### Tuning the in-plane stress of Ba2TiSnO6 (Amm2) by biaxial strain in the (001) plane

Task: find the biaxial strain in the (001) plane at which Ba2TiSnO6 (Amm2) has an in-plane stress of -3.195 GPa (tolerance 0.300 GPa). Calculations are run with PET-MAD-S 1.6 in UPET. Runs are possible only at the following settings: -1, -0.5, +0.5 and +1 %.

Starting at +1 %, a value of 3.087 GPa is found. The value so far is too high. Since more stretching needs more tensile stress, the next setting was taken on the side this indicates: +0.5 %, which gave 1.572 GPa. By a straight line through the two latest results, the target lies at about -1.07 %. The run at -1 %, nearest to it, gives -3.401 GPa. This falls within the tolerance, so no further settings were tried.

A record of all runs, in chronological order, is given below.

| strain (%) | in-plane stress (GPa) |
|---|---|
| 1 | 3.087 |
| 0.5 | 1.572 |
| -1 | -3.401 |